### Selecting from crystals of space group Pmmm that contain silicon by density of states near the Fermi level

The question is which of 11 crystals of space group Pmmm that contain silicon reaches a density of states near the Fermi level of 0.51 states/eV per atom, with a tolerance of 0.01 states/eV per atom. LDA calculations in GPAW test one candidate at a time. Before these calculations, all structures had been relaxed with PBEsol.

The mean atomic mass of each candidate is already known:

| candidate | mean atomic mass (u) |
|---|---|
| TiPtSi2 | 74.8 |
| Ti2SiSn | 60.6 |
| HfTi2TaSi4 | 70.9 |
| TiNbSiGe | 60.4 |
| ZrNbNi2Si4 | 51.7 |
| NbNiSi2 | 51.9 |
| HfNbSi2 | 81.9 |
| ZrNbMo2Si4 | 61.0 |
| NbPtSi2 | 86.0 |
| Ti2SiGe | 49.1 |
| HfPtSi2 | 107.4 |

For crystals of space group Pmmm that contain silicon, earlier results show that the density of states near the Fermi level is mostly lower when the mean atomic mass is higher, so the next candidate is chosen with that in mind.

The first candidate is TiPtSi2, and its density of states near the Fermi level comes out as 0.55 states/eV per atom. The result is too high. Next is HfNbSi2, whose mean atomic mass is higher at 81.9 u, and it gives 0.55 states/eV per atom. That lies above the target. Choosing a higher mean atomic mass leads to NbPtSi2, at 86.0 u, which gives 0.57 states/eV per atom. The result for NbPtSi2 moved away from the target, against the rule of thumb, so mean atomic mass is not all that counts. The search goes on. Since the value is too high, HfPtSi2 follows, with its higher mean atomic mass of 107.4 u. The result is 0.50 states/eV per atom. Its result matches the target of 0.51 states/eV per atom within the tolerance, and the search stops after four runs.